To find the share of Sc replaced by Y at which Sc2InN3 (P4/mmm) has a lattice parameter a of 3.39 Å (within 0.01 Å), I ran r2SCAN+rVV10 calculations in the unnamed plane-wave code. Calculations can only be done at 0, 12.5, 62.5, 87.5 and 100 %.

The first run, at 12.5 %, gives 3.24 Å. This falls short of the target. A second run at 0 % is needed to see which way to move, and it gives 3.21 Å. Since the result moved the wrong way, the search turns around to 62.5 %. The value there is 3.34 Å. Drawing a straight line through the last two results gives roughly 87 %. The next run is at 87.5 %, the nearest available setting, and gives 3.39 Å. That meets the target within the tolerance, and the search ends there.

The table below lists every run from the steps above in chronological order.

```
share replaced (%)  a (Å)
12.5                 3.24
0                    3.21
62.5                 3.34
87.5                 3.39
```